Calculations with PBEsol in VASP 6.6.1 are used to find the biaxial strain in the (001) plane at which K3Na3Cu6As4 (Cm) has a volume per atom of 21.357 Å³, within 0.020 Å³. The available settings are limited to -2.25, -1.5, -0.75 and 0 %.

The initial calculation is performed at 0 % and yields 21.598 Å³. The value obtained so far is too high. Since stretching a crystal usually gives it more volume, -0.75 % was run next, and 21.464 Å³ was obtained.

The last two runs, joined by a straight line, point to about -1.35 %. The nearest setting that can be used is -1.5 %, where 21.347 Å³ is found. This is within the tolerance, and the search ends after three runs.

The runs are summarized in the following table in order of execution.

| strain (%) | volume per atom (Å³) |
|---|---|
| 0 | 21.598 |
| -0.75 | 21.464 |
| -1.5 | 21.347 |